The task is to find, among 12 crystals that contain germanium, one with a minimum direct gap of 3.552 eV, to within 0.100 eV. Each candidate is calculated separately with r2SCAN+rVV10 in VASP. All structures were first relaxed with PBE. Only then were the listed properties calculated, with a different method.

Before the search begins, the mean atomic mass is already available for every candidate, as shown below.

```
candidate	structure	mean atomic mass (u)
SiGe5	P3m1	65.2
SiGe	I-4m2	50.4
GeSn3O8	I-42m	46.4
Hf2TiGeO8	P-42m	50.5
Si3GeO8	C2/m	23.7
GeO2	P4_12_12	34.9
Si3Ge	C2/m	39.2
Ti3GeO8	Cmmm	28.7
Sc2SiGeO7	Cm	27.5
Li4SiGeS6	Cm	26.7
Hf2GeN4	Pm	69.4
GeSn3O8	Cmmm	46.4
```

Earlier data on crystals that contain germanium show a tendency that helps here. Those with a higher mean atomic mass mostly have a smaller minimum direct gap, and the next candidate is chosen accordingly.

1. The first calculation, for SiGe5, gives a minimum direct gap of 0.417 eV.
2. Since the result lies below the target, we turn to a crystal with a lower mean atomic mass. This is GeO2, at 34.9 u, and it gives 3.609 eV.

This crystal is the one that was looked for, so the search ends here.